The aim is to find the thickness of a hydrogen-capped film with (111) faces at which Ge (diamond) has a band gap of 0.843 eV to within 0.020 eV, using HSEsol in VASP. All structures were relaxed with PBE before these calculations. We can carry out calculations at 6.7, 10, 13.3 and 16.6 Å, and at no other settings.

At 6.7 Å the result is 1.210 eV.
Starting from an extreme setting gave a value above the target. That leaves only the settings on one side, and 13.3 Å comes next, at 0.850 eV.
That meets the tolerance, and the search finishes after two runs.